The lattice parameter a of InCuAu2Sn4 (Pmn2_1) as a function of pressure, with a search for a target value

For InCuAu2Sn4 (Pmn2_1), I want the pressure that puts the lattice parameter a at 4.410 Å, within 0.001 Å. The runs use PBEsol in VASP 6.6.1. Runs were possible only at 0, 0.5, 1 and 1.5 GPa, so the answer is limited to these settings.

Starting at 0 GPa, I get 4.437 Å.

Because pressure usually shortens the lattice parameters and the current value is too high, the next setting to try is 1 GPa. It gives 4.418 Å.

A straight line through the last two runs reaches the target at about 1.42 GPa. The nearest available setting is 1.5 GPa, which gives 4.410 Å.

This falls within the tolerance, so I ended the search.